Among 13 films that contain tin, one with a surface energy of 0.300 J/m² is sought, within 0.020 J/m². The candidates are calculated one by one with PBE in VASP.

Previously calculated values of the mean nearest-neighbour distance are shown below. Each row is one candidate.

| candidate | crystal structure | film | mean nearest-neighbour distance (Å) |
|---|---|---|---|
| Na2AgSn(10-10) | P6_3/mmc | 12.6 Å | 2.97 |
| TiCo2Sn(110) | Heusler | 6.5 Å | 2.52 |
| Cu2AgSn(010) | P2_1/m | 4.5 Å | 2.67 |
| ZnPtSn2(11-20) | P-3m1 | 8.8 Å | 2.68 |
| Li2Au3Sn(010) | C2/m | 6.3 Å | 2.75 |
| Zr2SiSnO8(100) | I-4m2 | 3.4 Å | 1.85 |
| AuSn4(001) | Ccce | 9.8 Å | 2.83 |
| CsRbSnBr6(110) | F-43m | 15.7 Å | 2.90 |
| CdMoSnO6(11-20) | P312 | 8.0 Å | 1.93 |
| Ni3Sn2Sb2(110) | C2/m | 7.7 Å | 2.55 |
| Cd2Sn3O8(110) | C2/m | 10.9 Å | 2.08 |
| NiCuAgSn(100) | Pmn2_1 | 4.5 Å | 2.63 |
| In3Sn2(110) | C2/m | 9.2 Å | 3.09 |

Earlier results for films that contain tin show a trend. Those with a larger mean nearest-neighbour distance mostly have a lower surface energy. This trend guides the choice of candidates.

The first candidate is Cu2AgSn(010). Its surface energy comes out as 0.731 J/m². The value exceeds the target. The search moves to a larger mean nearest-neighbour distance. In3Sn2(110) has 3.09 Å and gives 0.313 J/m². This matches the target of 0.300 J/m² within the tolerance. The search ends with this crystal.